The task is to find the biaxial strain in the (110) plane at which Sr2ZrSnO6 (I4/m) has a minimum direct gap of 4.18 eV, allowing a deviation of 0.03 eV. To do so, we perform calculations with PBEsol in GPAW. The available settings are limited to -2, -1, 0, +1 and +2 %, and the answer must be sought among these.

We begin at +1 % and obtain 4.04 eV.

So far the result is too low. To find out which direction raises it, we try +2 % and obtain 3.91 eV.

Assuming a straight line through the two most recent points, we expect the target at about -0.1 %. The run at 0 %, the nearest available setting, gives 4.17 eV.

This is within the tolerance of the target, so the search ends here after three runs.